Here I looked for the biaxial strain in the (10-10) plane that gives Ru (hcp) an in-plane stress of 4.901 GPa, allowing a deviation of 1.000 GPa. All runs used r2SCAN in GPAW 26.7.0. Keep in mind that we can only run the calculations at -1.5, -0.75, +0.75 and +1.5 %, so the answer has to be one of those settings.

Starting at -1.5 %, the value is -11.377 GPa. The current result is too low, and more stretching needs more tensile stress. Putting those two together, the next setting to try was +0.75 %. It gave 5.122 GPa.

That is within the tolerance, so the search stops here. To hit 4.901 GPa exactly, interpolation between the runs suggests a setting near +0.720 %.